Out of 13 crystals that contain zinc, which one has a Debye temperature of 398 K within 10 K? Candidates are calculated one at a time with PBE in VASP to answer this.

The mean atomic mass, known beforehand for all candidates, is given in the table below.

```
candidate,mean atomic mass (u)
Mg3ZnSe4 (P-43m),56.8
Zn5Te2SeS2 (I-4m2),72.5
Zn4TeSe2O (P-42m),70.4
Zn2Cd2Te3Se (R3m),102.2
ZnCdSn2O6 (R3),51.1
LiMg2Zn (Heusler),30.2
ZnSnPF (P4/mmm),58.5
ZnHg2Te3 (Imm2),141.6
Zn2Hg3Te4Se (Cm),132.2
ZnSnAsP (Cc),72.5
ZnAl2O4 (spinel),26.2
ZnCdGe2O6 (R3),41.9
Zn2Hg2SeS3 (Pmm2),88.4
```

Since earlier results for crystals that contain zinc show that a higher mean atomic mass mostly comes with a lower Debye temperature, that relation is used to decide which candidate to try. Mg3ZnSe4 was calculated first and gives a Debye temperature of 253 K. The value falls short, so the next choice is ZnAl2O4, whose mean atomic mass of 26.2 u is lower. Its result is 733 K. Drawing a straight line through the two most recent results suggests a mean atomic mass near 47.6 u, so the next candidate is ZnCdSn2O6, with 51.1 u, which yields 341 K. The last two results, joined by a straight line, suggest a mean atomic mass of about 47.5 u. That makes ZnCdGe2O6 the next choice, with 41.9 u, and it returns 391 K. This is the one we were after, which ends the search after four runs.